Using FLEUR MaX-R8.1 with LDA (VWN), we calculate the Fermi velocity of 9 crystals with the rock-salt structure one by one until one comes to 9.5 ×10⁵ m/s, within 0.2 ×10⁵ m/s. Before these calculations, all structures were relaxed with a different method, r2SCAN.

The known mean atomic mass of all candidates is listed in the following table.

| candidate | mean atomic mass (u) |
|---|---|
| VCl | 43.2 |
| ZnS | 48.7 |
| VN | 32.5 |
| TaC | 96.5 |
| GaAs | 72.3 |
| AlAs | 51.0 |
| AlP | 29.0 |
| NbS | 62.5 |
| BeTe | 68.3 |

The choice is guided by earlier results for crystals with the rock-salt structure: where the mean atomic mass is higher, the Fermi velocity is mostly higher as well.

Starting with AlAs, we obtain 7.5 ×10⁵ m/s.

This is too low, so the next candidate has a higher mean atomic mass: BeTe, with 68.3 u. It gives 6.6 ×10⁵ m/s.

BeTe did not follow the expected trend: its result lies further from the target. Other factors besides the mean atomic mass matter, and the search continues. To raise the value, the next candidate has a higher mean atomic mass. This is TaC at 96.5 u, giving 9.4 ×10⁵ m/s.

This crystal falls within the tolerance and is therefore the match. The search took three runs.